Here's a search for the biaxial strain in its plane at which Nb3SnSe2S6 (single layer) has a work function of 5.39 eV (tolerance 0.01 eV). All runs are PBEsol, done in VASP. We can only run at 0, +1.5, +3 and +6 %, which means the closest match among those is the best we can report.

The first setting tried is 0 %, which gives 5.33 eV. Since the first run used an extreme setting and its value was too low, the search can only move one way from there. The next run, with +1.5 %, gave 5.39 eV. This one is inside the tolerance, which ends the search.